**The lattice parameter a of InP (zinc blende) as a function of share of P replaced by N**

The target is a lattice parameter a of 5.054 Å for InP (zinc blende), within 0.050 Å. We calculate with PBE in Quantum ESPRESSO to locate the share of P replaced by N that gives it. Runs are available at 0, 25, 50, 75 and 100 % and at no other setting.

The search begins at 50 %, which gives 5.497 Å. Too high so far. Lacking a direction from a single run, we calculate at 75 % and obtain 5.271 Å. Drawing a straight line through the last two results places the target near 99 %. We take 100 %, the nearest setting we can use, and obtain 5.041 Å. This is within the tolerance, so the search ends.